Which of the 13 crystals that contain indium has a Young's modulus of 68.6 GPa? A result within 6.0 GPa is accepted, and the Young's modulus is obtained for each candidate separately from PET-OMat-S calculations in UPET 0.3.1. The mean nearest-neighbour distance of each candidate is known from earlier calculations and is listed in the table below.

| candidate | structure | mean nearest-neighbour distance (Å) |
|---|---|---|
| LuMgZn3In3 | P-4m2 | 2.9993 |
| La6In2CN | Fm-3m | 2.8084 |
| InPd2BiSb2 | R3m | 2.8318 |
| Zr4In2BO | P-3m1 | 2.5333 |
| Al2GaInSb4 | P1 | 2.7152 |
| Al3In3Sb2AsP3 | P31m | 2.5567 |
| ZrInCdNi2 | Cmmm | 2.6380 |
| Li2InPTe | P4/mmm | 2.6069 |
| InAuSb2 | P3m1 | 2.7476 |
| InAu6Bi5 | R32 | 2.9004 |
| InCo6BiN2 | P4/mmm | 2.1069 |
| ScAl2In2N5 | C2/m | 2.1274 |
| InCu2Sb | P-6m2 | 2.6136 |

Earlier results for crystals that contain indium show a tendency for a larger mean nearest-neighbour distance to go with a lower Young's modulus, and this tendency guides the search. For ScAl2In2N5, taken first, the Young's modulus comes out as 287.7 GPa. A value above the target calls for a crystal with a larger mean nearest-neighbour distance. The choice falls on LuMgZn3In3 (2.9993 Å), which yields 45.4 GPa. A straight line through the last two results puts the target at a mean nearest-neighbour distance of about 2.9158 Å. Of the remaining candidates, InAu6Bi5 comes nearest (2.9004 Å), and it gives 30.8 GPa. For InAu6Bi5, the value departs from the target instead of approaching it, which shows that the mean nearest-neighbour distance is not the only factor. The search goes on. Since the result falls short of the target, the next candidate should have a smaller mean nearest-neighbour distance. InAuSb2 is chosen (2.7476 Å), and 19.1 GPa is obtained. The result for InAuSb2 has moved away from the target, contrary to the rule of thumb, so the mean nearest-neighbour distance is evidently not all that matters. The search is nevertheless continued. Since the result falls short of the target, the next candidate should have a smaller mean nearest-neighbour distance. Al3In3Sb2AsP3 is chosen (2.5567 Å), and 69.8 GPa is obtained. This result is within the tolerance of the target, so the search among the crystals is complete.